Here we search for the biaxial strain in the (100) plane that gives ZrSnPb2O6 (Amm2) an effective hole mass of 0.550 mₑ, to within 0.004 mₑ. The calculations are done with PBEsol, using VASP 6.6.1. The settings available to us are limited to -2.25, -1.5, -0.75 and 0 %, so the search has to stay within these values.

We begin at 0 %. This first run gives 0.638 mₑ. With -1.5 %, the next run gives 0.579 mₑ. We chose this setting because the first run, made at one end of the range, gave a value that was too high, which leaves only the settings on one side. A straight line through the last two runs reaches the target at about -2.24 %. The nearest setting available is -2.25 %, and it gives 0.553 mₑ. This is close enough to the target of 0.550 mₑ, so the search ends after three runs.